We want to find the biaxial strain in the (001) plane at which VWC2 (Pmm2) has a density of states near the Fermi level of 0.654 states/eV per atom, within 0.010 states/eV per atom. The runs are done with SCAN in VASP. Each crystal structure was first relaxed with r2SCAN, and the calculations started from these geometries. Keep in mind that calculations are available only at -4.5, -3, -1.5 and 0 %, so the answer has to be one of these settings.

The first run, at 0 %, gives 0.726 states/eV per atom.

Result of the first run, at an extreme setting: too high. Settings on one side are therefore excluded, and −3 % is run next. It gives 0.630 states/eV per atom.

With the target bracketed by −3 % and 0 %, we choose −1.5 % between them and get 0.680 states/eV per atom.

There is no setting that works. The target of 0.654 states/eV per atom falls between the results of the neighbouring settings −3 % and −1.5 %, and neither result is close enough. We take −3 %, the closer of the two, which gives 0.630 states/eV per atom. Connecting the two results with a straight line, the target is reached at about −2.3 %.